# LuScTaNbO8 (P2): biaxial strain in the (010) plane required for a specified mean nearest-neighbour distance

The task is to find the biaxial strain in the (010) plane at which the mean nearest-neighbour distance of LuScTaNbO8 (P2) reaches 2.006 Å, within 0.002 Å. Each run is a SevenNet-l3i5+D3(BJ) calculation in SevenNet. Runs are available only at the following settings: 0, +1.5, +3 and +4.5 %.

Starting at 0 %, the run returns 1.970 Å. The current value is too low. Since stretching a crystal usually moves its atoms apart, the next run uses +3 %, which gives 1.992 Å. The linear estimate from the last two runs is about +4.9 %. The run at +4.5 %, the closest available setting, gives 2.005 Å. This is within the tolerance of the target, and the search ends after three runs.

The table below lists all runs described above, in the order in which they were made.

```
strain (%)  mean nearest-neighbour distance (Å)
0                                         1.970
3                                         1.992
4.5                                       2.005
```